Mean nearest-neighbour distance of AlInSbN (P3m1) as a function of thickness of a film with (11-20) faces

This section searches for the thickness of a film with (11-20) faces that gives AlInSbN (P3m1) a mean nearest-neighbour distance of 2.1209 Å, with a tolerance of 0.0006 Å. All runs use PBEsol, as implemented in SIESTA. Calculations are available only at 3.9, 5.8, 7.8 and 9.7 Å.

The first run, at 9.7 Å, gives 2.1307 Å. The value from the first run, at the end of the range, is too high. The search therefore continues on the one remaining side with 7.8 Å, which yields 2.1222 Å. The target is not yet reached in this direction. At 5.8 Å, further on, the value is 2.1206 Å. The result lies within the tolerance, so the search stops here.